Task: find which of 12 films that contain lutetium has a minimum direct gap of 3.3 eV, within 0.1 eV. Minimum direct gap calculated one candidate at a time with PBE in VASP 6.6.1. From earlier calculations, mean nearest-neighbour distance is already available for each candidate:

| candidate | crystal structure | film | mean nearest-neighbour distance (Å) |
|---|---|---|---|
| La2LuYO6(010) | Cm | 5.7 Å | 2.19 |
| LuTaO4(010) | Pc | 5.1 Å | 1.96 |
| LuN(001) | rock salt | 14.3 Å | 2.32 |
| LuF3(10-10) | P-3m1 | 13.4 Å | 2.16 |
| LuY2Ni3Sb3(11-20) | P3m1 | 4.5 Å | 2.54 |
| LaLu2YO6(11-20) | – | 8 Å, Y at the surface | 2.16 |
| LaLu2ScO6(11-20) | – | 8 Å, Sc at the surface | 2.09 |
| LuNbO4(001) | P2_1 | 16.0 Å | 2.01 |
| La3LuO6(11-20) | P3m1 | 5.8 Å | 2.21 |
| Lu2Sc2BiSb2P(11-20) | – | 9 Å, P at the surface | 2.74 |
| Na2LaLuS4(010) | C2/m | 6.1 Å | 2.70 |
| RbLuSe2(11-20) | R-3m | 8.3 Å | 2.90 |

The choice of candidates relies on earlier results for films that contain lutetium, in which a larger mean nearest-neighbour distance has mostly come with a smaller minimum direct gap.

LuY2Ni3Sb3(11-20) first. Result 0.3 eV. To bring the result up, LuNbO4(001) is calculated next, with a smaller mean nearest-neighbour distance of 2.01 Å. It gives 2.6 eV. This is too low, so the next candidate has a smaller mean nearest-neighbour distance: LuTaO4(010), with 1.96 Å. It gives 3.9 eV. After three runs, the search ends here. Judging by the results to date and the rule used to choose candidates, the mean nearest-neighbour distance of the wanted crystal should lie between 1.96 Å and 2.01 Å, but no remaining candidate has a mean nearest-neighbour distance in that interval. The nearest was LuTaO4(010), with 3.9 eV.